# Share of Sb replaced by Bi needed for a chosen density in V3Sb2 (R-3m)

At which share of Sb replaced by Bi does the density of V3Sb2 (R-3m) reach 7.679 g/cm³, within 0.100 g/cm³? Calculations with PET-MAD-S 1.6 in UPET 0.3.1 are used to find out. For this, the options are 0, 25, 50, 75 and 100 %, with nothing outside that list.

First up is 25 %, giving 8.099 g/cm³. That is above the target, and a single run does not show which way to move, so a second run is made at 75 %. It gives 9.305 g/cm³. Drawing a straight line through the last two results puts the target near 8 %. We run the nearest available setting, 0 %, and get 7.408 g/cm³. None of the available settings works. Results for 0 % and 25 % lie on either side of 7.679 g/cm³, and there is no setting in between. Of the two, 0 % is closer at 7.408 g/cm³, and a straight-line estimate reaches 7.679 g/cm³ at about 10 %.

Here are all the runs from above, in the order they were carried out.

| share replaced (%) | density (g/cm³) |
|---|---|
| 25 | 8.099 |
| 75 | 9.305 |
| 0 | 7.408 |